The task is to find which of 14 crystals that contain hafnium has a formation energy of -3.6376 eV/atom, within 0.1000 eV/atom. The formation energy is calculated for one candidate at a time with r2SCAN in VASP 6.6.1. The following table gives the mean nearest-neighbour distance for each candidate, as obtained in earlier calculations.

| candidate | mean nearest-neighbour distance (Å) |
|---|---|
| HfTi7S8 (P-6m2) | 2.485 |
| Sr3ZrHfTiO9 (Amm2) | 2.135 |
| HfO2 (P4_2/mnm) | 2.078 |
| Hf3TaSi8 (C222) | 2.591 |
| Hf2PbC (P6_3/mmc) | 2.491 |
| Hf5NO4 (R-3m) | 2.268 |
| LaHfNO2 (I2_12_12_1) | 2.169 |
| HfNb2MoAs4 (Pmm2) | 2.615 |
| ZrHf2Pb3O9 (Cmmm) | 2.188 |
| HfIr2MoSi2 (Pmn2_1) | 2.490 |
| HfSi2C3 (I-4m2) | 1.953 |
| Hf4Ta2CN5 (P-3m1) | 2.219 |
| Ba2HfGeO6 (P4/mmm) | 2.138 |
| Ba3Hf2TiO9 (P-3m1) | 2.200 |

Among crystals that contain hafnium, a larger mean nearest-neighbour distance has mostly gone with a higher formation energy in earlier results, and the search uses this to choose the next candidate.

The first candidate is LaHfNO2, and its formation energy comes out as -3.2099 eV/atom. Since the value is too high, we pick HfO2, whose mean nearest-neighbour distance is smaller at 2.078 Å. The calculation gives -3.8923 eV/atom. A linear estimate based on the last two results points to a mean nearest-neighbour distance of about 2.112 Å. The nearest candidate still available is Sr3ZrHfTiO9, with 2.135 Å. It gives -3.5971 eV/atom. This is the crystal the search was looking for.